Among 12 crystals that contain copper, we seek one whose elastic constant C13 equals 101.96 GPa within 3.00 GPa. The elastic constant C13 is computed with PET-OMat-S in UPET, for a single candidate per run. Earlier calculations already give the formation energy for every candidate. These values are collected in the following table.

\begin{tabular}{lr}
\hline
candidate & formation energy (eV/atom) \\
\hline
Al5CuWMo (P4/mmm) & -0.18 \\
InCoCu2 (P4mm) & 0.16 \\
Ti2Cu2Ag (R3m) & 0.10 \\
NiCu2Ir (P3m1) & 0.07 \\
CuIr2 (P4/mmm) & 0.82 \\
Al2Cu3Ru3 (R-3m) & -0.09 \\
Mn2Cu2AsP (P4mm) & -0.11 \\
TiGa5Cu2 (I4/mmm) & -0.18 \\
CoCu3 (R-3m) & 0.07 \\
CsVCuN2 (P-4m2) & -0.23 \\
CuAuSn2 (P-6m2) & -0.13 \\
Cu2AgPt (R-3m) & -0.03 \\
\hline
\end{tabular}

Among crystals that contain copper, a higher formation energy mostly goes with a higher elastic constant C13, as earlier results show. We use this to choose which candidate to calculate.

1. Run 1: Al5CuWMo, which gives 71.46 GPa.
2. That is too low, so a crystal with a higher formation energy is next: NiCu2Ir, with a formation energy of 0.07 eV/atom. It gives 113.60 GPa.
3. The last two results, on a straight line, point to a formation energy of roughly 0.00 eV/atom. Among those left, Cu2AgPt is closest (−0.03 eV/atom). Result: 101.68 GPa.

That meets the target of 101.96 GPa, so the search stops with this crystal.